Using the unnamed code with PBE, several runs were made to find the biaxial strain in the (001) plane at which Cu3Ag3Sn2 (P4mm) has a mean nearest-neighbour distance of 2.7548 Å, allowing a difference of 0.0006 Å. Calculations can only be carried out at the following settings: -4.5, -3, -1.5 and 0 %.

A first run is made at 0 %, and it gives 2.7771 Å. Because stretching a crystal usually moves its atoms apart, and the value at this point is too high, it makes sense to move to -3 %. This run gave 2.7546 Å. This is within the tolerance of the target, so the search ends here.